# Search of crystals that contain sulfur by longitudinal speed of sound

Goal: a longitudinal speed of sound of 4.062 km/s, within 0.080 km/s. Candidates: 10 crystals that contain sulfur. Method: MACE-MPA-0 in MACE 0.3.16, one candidate per run. We already have the volume per atom of each candidate from earlier calculations. They are listed below.

```
candidate	structure	volume per atom (Å³)
NaCu3SO	R3m	18.80
Ga2Cu2TeS3	C2	21.30
Mg3Zn4CdS8	Pm	22.02
CdHg2S3	P3m1	26.86
GeSn2S3	P-3m1	23.40
Ge3Se2S	P-3m1	21.86
Al2CS	I-42d	15.08
TiSn3S8	R-3m	22.92
TaAu3Te2S2	Cmm2	28.44
MgZn3TeS3	Amm2	23.13
```

Earlier results for crystals that contain sulfur show that a larger volume per atom mostly goes with a lower longitudinal speed of sound. We use this to choose.

Start with TiSn3S8. The result is 4.581 km/s.

This is too high, so we need a larger volume per atom. GeSn2S3 has 23.40 Å³. Its result is 4.439 km/s.

The result is above the target. We pick a crystal with a larger volume per atom. This is CdHg2S3, at 26.86 Å³. It gives 3.320 km/s.

Result: no crystal found. The runs so far and the search rule place the volume per atom between 23.40 Å³ and 26.86 Å³. No untried candidate lies in that range. The closest value came from GeSn2S3, with 4.439 km/s.